The aim is to find which of 11 crystals of four elements has a longitudinal speed of sound of 5.720 km/s, within 0.100 km/s, calculating one candidate at a time with PBEsol in VASP. Listed here is mean nearest-neighbour distance for the candidates, as found in earlier calculations.

| candidate | mean nearest-neighbour distance (Å) |
|---|---|
| MgCd3Se3S (R3m) | 2.5709 |
| In3CuP2Te2 (P-4m2) | 2.5546 |
| Li2Ga2TeS3 (C2) | 2.3574 |
| AlGaIn2Sb4 (Amm2) | 2.7097 |
| Zr2Si3GeN8 (R3m) | 1.9160 |
| AlGa2SbP2 (I-4m2) | 2.4269 |
| BaLiTeF (P4/nmm) | 2.7047 |
| YScIn2N4 (Pmm2) | 2.2944 |
| ZnCdSn2As4 (I-4) | 2.5243 |
| GaIn2AsP2 (I-4m2) | 2.4830 |
| AlB2Sb2As (P3m1) | 2.2360 |

For crystals of four elements, earlier results indicate that longitudinal speed of sound mostly falls where mean nearest-neighbour distance is larger. The search uses this to pick candidates.

Starting with In3CuP2Te2, the calculation gives 4.080 km/s.

Since the result is too low, AlB2Sb2As is chosen next for its smaller mean nearest-neighbour distance of 2.2360 Å, and it gives 5.763 km/s.

Being within the tolerance, this crystal concludes the search.